Here we search for the biaxial strain in the (10-10) plane that gives AlGaSbP (R3m) an in-plane stress of 2.0 GPa, to within 0.4 GPa. The calculations are done with PBEsol, using the unnamed code. We cannot choose any setting we like here. The only ones we can run are -3, -1.5, +1.5 and +3 %.

The search starts at -3 %, where the result is -4.3 GPa. Let us use what we know from physics. The current value is too low, and more stretching needs more tensile stress. That points us toward +1.5 %, and the calculation gives 2.0 GPa. This is close enough to the target of 2.0 GPa, so the search ends after two runs.